Runs with PET-MAD-S 1.6 in UPET are to find the biaxial strain in the (010) plane at which the in-plane stress of Sc2AlGaIn2N6 (Pm) is 2.60 GPa, within 0.50 GPa. Runs are possible only at -1, -0.5, +0.5 and +1 %.

Beginning at +1 %: 4.58 GPa.

Because more stretching needs more tensile stress and the current value is too high, +0.5 % is tried next. It gives 2.37 GPa.

That meets the target of 2.60 GPa within tolerance after two runs. Search complete.